The aim of this search is to find which of 12 crystals that contain boron has an effective electron mass of 0.12 mₑ, within 0.01 mₑ. The effective electron mass is calculated for one candidate at a time with PBE in VASP. Earlier calculations provide the band gap for every candidate, as set out in the following table.

```
candidate	band gap (eV)
Li2ZrAlBO6 (R3m)	3.14
Al3BP4 (Cm)	0.83
NaLiB2O4 (I-4)	6.80
SrLi4B2O6 (P4_2/mnm)	4.19
Al2B4P5N (Cm)	0.95
Y2AlBN4 (Cm)	1.80
Sc2InBN4 (Cm)	0.78
Al6GaInB4As12 (P1)	0.46
B2PN (P-4m2)	0.48
ScAl4BN6 (P3m1)	2.65
Al3BP2N2 (Pm)	0.61
B6PN5 (Cm)	1.36
```

For crystals that contain boron, a larger band gap has mostly been accompanied by a larger effective electron mass in earlier results. This relation is used to direct the search.

The first candidate is ScAl4BN6, whose effective electron mass comes out as 1.37 mₑ. The last result is too high, so a crystal with a smaller band gap was taken next: Al6GaInB4As12, with a band gap of 0.46 eV. It gave 0.12 mₑ. As this agrees with the target of 0.12 mₑ, the crystal in question is the one sought, found after two runs.